The question addressed is which of 8 elemental crystals has an elastic constant C44 of 145.2 GPa, within 5.0 GPa. The elastic constant C44 is calculated one candidate at a time with WC in Quantum ESPRESSO.

Values of volume per atom from earlier calculations are given below for each candidate.

| candidate | volume per atom (Å³) |
|---|---|
| V (bcc) | 12.977 |
| Au (fcc) | 17.119 |
| La (fcc) | 34.277 |
| Y (fcc) | 30.823 |
| W (bcc) | 15.820 |
| C (P6_3/mmc) | 5.659 |
| Pd (fcc) | 14.698 |
| Ni (fcc) | 10.438 |

Among elemental crystals, a larger volume per atom has mostly been found together with a lower elastic constant C44 in earlier results. The choice of the next candidate is guided by this.

1. A first calculation was made for C, giving 476.6 GPa.
2. The last result lies above the target, which points to a crystal with a larger volume per atom. Y, at 30.823 Å³, produces 34.2 GPa.
3. Since the result was too low, W was chosen next for its smaller volume per atom of 15.820 Å³. A value of 148.1 GPa was obtained.

The target of 145.2 GPa is met by this crystal, so the search is ended here.